### Selecting from crystals of space group P4mm by net spin moment per atom

The task: find one of 14 crystals of space group P4mm whose net spin moment per atom is 0.47 μB, within 0.07 μB. We calculate candidates one by one with PBE in Quantum ESPRESSO.

The table below shows the density of states near the Fermi level for each candidate, taken from earlier calculations.

| candidate | DOS within 0.2 eV of the Fermi level (states/eV per atom) |
|---|---|
| FeNiPtW | 0.814 |
| BaSrTiRuO6 | 0.385 |
| TiTaCoRu | 0.723 |
| MnAlInCu | 0.432 |
| Hf3CrC2N2 | 0.236 |
| FePdRh2 | 1.412 |
| Al2AgPtRu2 | 0.478 |
| ZrMnInAu | 0.762 |
| Co2NiPt | 1.155 |
| Mn2Al2GaPb | 0.423 |
| BaV2C2 | 0.756 |
| MnFe3Ni2Pd2 | 0.767 |
| Ga2Fe3Co3C | 0.659 |
| MnFe3Pd2Pt2 | 0.676 |

Among crystals of space group P4mm, a higher density of states near the Fermi level mostly goes with a larger net spin moment per atom, as earlier results show. This guides our next pick. We start with FeNiPtW. The result is 0.84 μB. The result lies above the target. The next candidate needs a lower density of states near the Fermi level. We take Ga2Fe3Co3C (0.659 states/eV per atom) and get 0.81 μB. Too high. Al2AgPtRu2 has a lower density of states near the Fermi level, 0.478 states/eV per atom. Its result is 0.28 μB. The search ends here without a match. The results so far and the search rule place the wanted density of states near the Fermi level between 0.478 states/eV per atom and 0.659 states/eV per atom. No untried candidate falls in that range. The closest result is that of Al2AgPtRu2, with 0.28 μB.